Our aim is to find the biaxial strain in the (010) plane at which TaWSi4 (C2/m) has a mean nearest-neighbour distance of 2.6598 Å, within 0.0020 Å. To this end we carry out a series of PBE calculations in VASP. The only settings at which we can run the calculation are -1.2, 0, +1.2 and +2.4 %.

The first run, at 0 %, gives 2.6497 Å. So far the result is too low. Physics tells us that stretching a crystal usually moves its atoms apart, and following that hint we move to +1.2 %, where the value comes out at 2.6592 Å. That falls within the tolerance, so no further runs are needed, and the search is complete after two runs.